We looked for the biaxial strain in the (001) plane at which ScAlO3 (C2/m) has an in-plane stress of -5.714 GPa, to within 0.500 GPa, using rigid-ion Morse in LAMMPS 22 Jul 2025. Calculations could be set up at -1.5, -0.75, +0.75 and +1.5 % and at no other settings.

The search began at +0.75 %. The result was 2.636 GPa. Because more stretching needs more tensile stress and the last result was too high, the next setting followed directly: -1.5 %. Its run gave -5.899 GPa. With that, the target was met and the search was closed. Interpolated between the runs, exactly -5.714 GPa would be reached at about -1.451 %.